Among 12 crystals that contain zinc, we look for one with an effective hole mass of 0.65 mₑ within 0.04 mₑ. rev-vdW-DF2 calculations in VASP handle one candidate after the other. Each candidate already has a band gap from earlier calculations. The table collects these values.

| candidate | structure | band gap (eV) |
|---|---|---|
| ZnSnO2 | P2_1/m | 1.12 |
| ZnSnO2 | Imma | 1.45 |
| Zn2TeS | P-4m2 | 0.84 |
| MgZnI4 | P2/m | 1.88 |
| Zn2SO4 | P2/c | 2.42 |
| TiZn2GeO6 | R3 | 2.53 |
| ZnSnO2 | Cmc2_1 | 0.77 |
| Zn2SnTe3 | P3m1 | 0.42 |
| Zn3PbO4 | R3m | 0.94 |
| ZnPbS2 | Cm | 1.12 |
| ZnPb2O3 | P4mm | 1.50 |
| ZnSnTe2 | Pmn2_1 | 0.30 |

In earlier results, crystals that contain zinc whose band gap is larger mostly show an effective hole mass that is larger. The choice of candidates relies on this.

For ZnSnO2 (P2_1/m), the first candidate, the calculation yields 1.39 mₑ. Since the value is too high, we move to a smaller band gap and calculate Zn2SnTe3 (0.42 eV), which yields 0.35 mₑ. A straight line through the last two results puts the target at a band gap of about 0.62 eV. Among the remaining candidates, ZnSnO2 (Cmc2_1) comes nearest (0.77 eV), and it gives 0.65 mₑ. This crystal meets the target, and the search ends.